### Finding a crystal with a set volume per atom among crystals that contain germanium

Out of 9 crystals that contain germanium, we want the one with a volume per atom of 10.76 Å³ within 0.30 Å³. The volume per atom comes from PBEsol calculations in VASP 6.6.1, done candidate by candidate. Below is the mean atomic mass of each candidate, known before the search starts.

| candidate | mean atomic mass (u) |
|---|---|
| Si2GePbO8 (C2) | 38.67 |
| Zr4PdPt3Ge4 (P-43m) | 112.26 |
| SiGe6O8 (F-43m) | 39.46 |
| YGe3H3O6 (R3m) | 31.22 |
| Si3GeSn2 (P3m1) | 65.72 |
| SiGe5N8 (R-3m) | 35.95 |
| Co3Ge (Cu3Au type) | 62.36 |
| Si6GeC7 (R3m) | 23.23 |
| ZrTi2NbSi6Ge2 (C222) | 49.47 |

Earlier results tell us that for crystals that contain germanium, the volume per atom is mostly larger when the mean atomic mass is higher. That guides the choice here. We begin with Si3GeSn2 and obtain 25.02 Å³. The result is above the target. We move to a lower mean atomic mass and pick Si6GeC7 (23.23 u), which gives 10.56 Å³. That is close enough to 10.76 Å³, and this crystal is the one we were after.